The volume per atom of Sc2GaN3 (P-3m1) as a function of biaxial strain in the (0001) plane

For Sc2GaN3 (P-3m1), we seek the biaxial strain in the (0001) plane at which the volume per atom comes to 10.72 Å³ within 0.02 Å³, using MACE-MPA-0 calculations in MACE. Calculations are available only at -2.25, -1.5, -0.75 and 0 %, so the answer must be chosen from these settings.

The search begins at -2.25 % with a value of 10.49 Å³.

Because stretching a crystal usually gives it more volume, a value that is too low calls for a move to -0.75 %. That setting gives 10.73 Å³.

This meets the target of 10.72 Å³ within the tolerance, and no further runs are needed.

Interpolating between the calculated settings, 10.72 Å³ itself corresponds to roughly -0.812 %.